Which of 12 crystals that contain germanium has a band gap of 1.474 eV, within 0.200 eV? Candidates are calculated one by one with revPBE in Quantum ESPRESSO 7.5. The crystal structures used here had been relaxed with PBEsol.

Mean atomic mass, already available, per candidate:

```
candidate      structure  mean atomic mass (u)
Ge2SiN4               Cc                    33
Co2Pd2Si3Ge           Pm                    61
GeC2O6              C222                    21
GeSnO4              Pnc2                    43
Si7Ge2Sn             R3m                    46
Ge2Sn               C2/m                    88
Ge3Sn             P6_3mc                    84
Si2GeO6             C222                    25
SiGe         zinc blende                    50
Si6GeSnO16          C2/m                    26
SiGeSn2Se8          Cmm2                    81
Si3Ge               Imm2                    39
```

Among crystals that contain germanium, earlier results link a higher mean atomic mass to a smaller band gap in most cases. The search uses this to pick the next candidate. Starting with SiGeSn2Se8, the band gap comes out as 0.000 eV. The result is below target, so Co2Pd2Si3Ge, with a lower mean atomic mass of 61 u, is next. It gives 0.000 eV. This lies below the target. A crystal with a lower mean atomic mass is tried next: GeSnO4, at 43 u. The result is 1.488 eV. This crystal meets the target within tolerance. The search stops here.